Share of O replaced by S and the density of SiGeO4 (I-4)

The question here is at which share of O replaced by S the density of SiGeO4 (I-4) comes within 0.01 g/cm³ of 2.97 g/cm³. I answered it with r2SCAN calculations in VASP. The answer has to come from runs at 0, 25, 50, 75 and 100 %, as I cannot run at any other setting.

At 25 %, the first run gives 2.91 g/cm³. This is below the target. To learn which way to go, I made a second run at 50 % and obtained 2.83 g/cm³. Drawing a straight line through the last two points puts the target at about 6 %. At 0 %, the closest available setting, the result is 2.97 g/cm³. The result meets the target of 2.97 g/cm³ within the tolerance, so the search ends after three runs.

The table below records every run, in the order in which I performed them.

\begin{tabular}{lr}
\hline
share replaced (\%) & density (g/cm³) \\
\hline
25 & 2.91 \\
50 & 2.83 \\
0 & 2.97 \\
\hline
\end{tabular}